The task is to find the number of layers at which Cu2WS4 (P-42m) has an electron affinity of 4.13 eV. A result within 0.01 eV counts. We use HSE06 in VASP 6.6.1. All structures had already been relaxed with PBE+D3(BJ). The calculations here used those structures. Our choice is limited to 1, 2, 3 and 4 layers. Any other setting is outside what we can compute.

We begin with a run at 1 layer. It returns 3.91 eV.

The first run sat at the edge of the available settings. Its result was too low, so every remaining candidate lies on one side. We try 3 layers and get 4.13 eV.

The result lies within the tolerance. The search is over after two runs.